Locating a chosen ionisation energy among films that contain sulfur

The task is to find, among 11 films that contain sulfur, one whose ionisation energy is 6.18 eV within 0.08 eV. Candidates are calculated one by one with HSE06@PBE, using GPAW. For the structures themselves, a prior relaxation with PBEsol was used.

As a starting point, the band gap of each candidate is taken from earlier calculations and shown in the table.

| candidate | crystal structure | film | band gap (eV) |
|---|---|---|---|
| MgZnCd2S4(11-20) | P3m1 | 10.0 Å | 3.122 |
| Ge2TeS(010) | Cm | 4.0 Å | 1.496 |
| Zn2CdHgS4(010) | Cm | 3.9 Å | 3.452 |
| BaCa2S3(11-20) | P-3m1 | 6.2 Å | 2.534 |
| Mg2ZnS3(11-20) | P-3m1 | 7.3 Å | 2.663 |
| In2SeS(100) | Pmn2_1 | 6.1 Å | 1.278 |
| ZnCd2SeS2(100) | I-4m2 | 6.1 Å | 2.457 |
| InBiS3(010) | P2_1/m | 5.8 Å | 1.959 |
| MgS(001) | rock salt | 10.4 Å | 4.012 |
| Na2S(001) | Pnma | 12.5 Å | 2.887 |
| BaSeS3(100) | P2_1/m | 21.7 Å | 1.882 |

For films that contain sulfur, earlier results link a larger band gap to a higher ionisation energy in most cases. The choice of the next candidate follows this rule.

The search starts with BaSeS3(100). Its ionisation energy is 5.27 eV. Below the target as it is, this result calls for a crystal with a larger band gap. The choice falls on Na2S(001), with 2.887 eV, which gives 4.66 eV. With Na2S(001), the result departs from the target rather than approaching it. This shows that the band gap is not all that matters, and the search continues. Since the value falls short of the target, the search moves to MgS(001), whose band gap of 4.012 eV is larger. Its result is 6.24 eV. The crystal sought is therefore this one, found within the tolerance of the target after three runs.